I searched for the pressure at which the band gap of ZnS (wurtzite) comes to 2.13 eV, with a tolerance of 0.02 eV, running PBE in the unnamed code. My runs are limited to -2, -1, 0, 0.9, 2.1, 4.5, 9, 15, 22.5 and 30 GPa, with nothing in between.

At 0 GPa the first calculation gives 2.08 eV.

That falls short of the target. With only one run the direction is unknown, so I checked −1 GPa, which gives 2.01 eV.

Fitting a straight line to the last two points puts the target near 0.71 GPa, so I ran the closest available setting, 0.9 GPa, and got 2.13 eV.

Since this is within the tolerance, I ended the search here.